Tuning the lattice parameter b of Cd6SeS5 (Cm) by share of S replaced by Te

The aim is to find the share of S replaced by Te at which Cd6SeS5 (Cm) has a lattice parameter b of 4.382 Å, within 0.020 Å. Method: PBEsol in VASP. Calculations can be done at 0, 20, 60, 80 and 100 % and at no other setting.

The search starts at 80 %, with a result of 4.469 Å.

That is too high, and one run does not show which way to go. A second run at 20 % gives 4.241 Å.

The last two results, joined by a straight line, hit the target at about 57 %. A run at 60 %, the nearest setting, gives 4.389 Å.

This meets the target of 4.382 Å within the tolerance, and the search ends after three runs.